## Crystals that contain zinc: selection by Young's modulus

Calculations with PET-OMat-S in UPET, made for one candidate at a time, are used to identify which of 12 crystals that contain zinc has a Young's modulus of 197.74 GPa, within 3.00 GPa. Values of the volume per atom, taken from earlier calculations, are shown for every candidate in the table.

```
candidate	structure	volume per atom (Å³)
ZnPtF6	R-3	13.2
ZnNiGe2	P-3m1	16.3
K8ZnHgAs2P2	Pm	37.1
Zn3Pt3Sn2	Pmm2	17.7
MgZn4Te5	R3m	30.5
ZnFeRuGe	I4/mmm	13.3
Zn2CdTeS2	P3m1	25.1
YZn2InSi2N6	P1	12.4
ZnCdTe2	R3m	32.9
Mg3Zn2BeCd2S8	Cmm2	21.8
Zn3Cd3P4	P-43m	21.5
ZnCd2Te2Se	I-4m2	31.9
```

Earlier results for crystals that contain zinc show that those with a larger volume per atom mostly have a lower Young's modulus, and this guides the choice.

First in line is ZnCdTe2. Its calculated Young's modulus is 42.48 GPa.

Too low a result leads to YZn2InSi2N6, a candidate with a smaller volume per atom (12.4 Å³). The calculation gives 195.71 GPa.

The result matches the target of 197.74 GPa within the tolerance, so this is the crystal that was looked for.